For SiGe (zinc blende), we ask which strain along [110] under uniaxial stress gives a minimum direct gap of 2.40 eV, with a tolerance of 0.02 eV, and answer it with HSE06 runs in the unnamed code. Runs can be performed at 0, +0.75, +1.5 and +2.25 %, but not at any intermediate setting.

The first calculation, at 0 %, yields 2.50 eV. Starting from an extreme setting, the first result came out too high. This leaves the settings on one side only, and the next run, with +1.5 %, yields 2.30 eV. Fitting a straight line to the last two runs gives about +0.75 %. Running at +0.75 %, the nearest setting, yields 2.40 eV. This matches the target of 2.40 eV within the tolerance, so the search ends.